Here we have 12 crystals of space group P-62m, and we look for one with an elastic constant C12 of 87.8 GPa, within 4.0 GPa. The elastic constant C12 is calculated for one candidate at a time with MACE-MPA-0 in MACE. Here is the mean nearest-neighbour distance for each candidate, as found in earlier calculations:

```
candidate  mean nearest-neighbour distance (Å)
LiAg2                                    2.735
Hf3As2S3                                 2.582
HfMnB                                    2.338
ThZnIr                                   2.803
MnCuP                                    2.337
MnPdSi                                   2.491
VFeB                                     2.147
HfRhSi                                   2.587
FeNiSb                                   2.541
Sc6VTe2                                  2.877
ZrZnSi                                   2.592
HfCoB                                    2.324
```

Earlier results for crystals of space group P-62m show that those with a larger mean nearest-neighbour distance mostly have a lower elastic constant C12. We use this to guide our choice.

First we calculate ThZnIr and get an elastic constant C12 of 80.2 GPa. That is too low, so next we try a crystal with a smaller mean nearest-neighbour distance: LiAg2, whose mean nearest-neighbour distance is 2.735 Å. It gives 29.0 GPa. The result for LiAg2 moved away from the target, against the rule of thumb. So the mean nearest-neighbour distance does not decide everything here, and we carry on with the search. To bring the value up, we go to a crystal with a smaller mean nearest-neighbour distance: MnPdSi, at 2.491 Å. This gives 88.2 GPa. This crystal meets the target of 87.8 GPa, so no more candidates need to be checked. In total the search took three runs.